Search for GaAs (zinc blende): at what share of As replaced by P is the Debye temperature equal to 308.44 K, within 4.00 K? Each run is a PET-OMAD-S calculation in UPET 0.3.1. Runs are available only at 0, 25, 50, 75 and 100 %.

First run: 25 %, giving 327.58 K. The result is too high. One point does not give a direction. So the next run is at 75 %, giving 368.78 K. By a straight line through the last two results, the target lies near 2 %. So the next run is at 0 %. It gives 311.06 K. This meets the target of 308.44 K. No further runs.